# Adjusting the mean nearest-neighbour distance of Li7NbO6 (R3) by biaxial strain in the (11-20) plane

The biaxial strain in the (11-20) plane is varied until the mean nearest-neighbour distance of Li7NbO6 (R3) equals 1.926 Å to within 0.001 Å. Each run is a calculation with PBEsol in VASP. The set of admissible settings is restricted to -1, 0, +1 and +2 %.

The first run, at 0 %, gives 1.921 Å. The present value is too low. As stretching a crystal usually moves its atoms apart, the appropriate next setting is +1 %. The calculation at this setting gives 1.924 Å. Fitting a straight line to the two most recent runs gives an estimate of about +1.7 %. The nearest setting that can be used is +2 %, where the result is 1.926 Å. This result is within the tolerance, and the search ends after three runs.

The runs described above are listed below in the order in which they were performed.

\begin{tabular}{lr}
\hline
strain (\%) & mean nearest-neighbour distance (Å) \\
\hline
0 & 1.921 \\
1 & 1.924 \\
2 & 1.926 \\
\hline
\end{tabular}